Task: find the biaxial strain in the (001) plane at which the density of MgZnHgTe3 (Imm2) reaches 5.766 g/cm³, within 0.007 g/cm³. Each trial is a SevenNet-l3i5+D3(BJ) calculation in SevenNet. Runs can only be set up at the following settings: -2, -1, 0, +1 and +2 %.

At 0 %, the first run gives 5.794 g/cm³. So far the result is too high, and it is known that stretching a crystal usually lowers its density. The search therefore continues with +2 % and obtains 5.737 g/cm³.

Drawing a straight line through the last two results gives an estimate of about +1.0 %. We run at +1 %, the nearest available setting, and get 5.763 g/cm³. With this, the result is within the tolerance and we stop after three runs.